Target: an electron affinity of 3.60 eV, within 0.04 eV, among 11 films that contain phosphorus. Each candidate is calculated separately with RPBE in SIESTA 5.4.2. The crystal structures were relaxed with PBE beforehand. Here is the band gap for each candidate, taken from earlier calculations.

| candidate | crystal structure | film | band gap (eV) |
|---|---|---|---|
| Ga2In3As2P3(100) | Imm2 | 4.1 Å | 1.383 |
| BP(10-10) | wurtzite | 16.6 Å | 0.550 |
| AlB2P3(11-20) | P3m1 | 6.8 Å | 0.756 |
| Al5As4P(100) | Imm2 | 4.0 Å | 2.111 |
| In5As2P2N(11-20) | R3m | 8.3 Å | 0.858 |
| AlGaPN(11-20) | P3m1 | 10.6 Å | 0.522 |
| AlGa4P5(100) | I-4m2 | 3.9 Å | 2.059 |
| Ga2AsP(11-20) | R3m | 8.0 Å | 1.287 |
| La2ZnP2Te(11-20) | P-6m2 | 4.6 Å | 1.287 |
| In5AsP4(100) | Imm2 | 8.5 Å | 1.369 |
| GaAlP2(11-20) | R3m | 5.8 Å | 0.552 |

Past results on films that contain phosphorus point one way. A larger band gap usually comes with a smaller electron affinity, and that helps decide what to try.

Starting with BP(10-10), the calculated electron affinity is 4.30 eV.

That's too high, so next is a crystal with a larger band gap: In5AsP4(100), at 1.369 eV. It gives 3.60 eV.

That matches the target of 3.60 eV, and the search is done after two runs.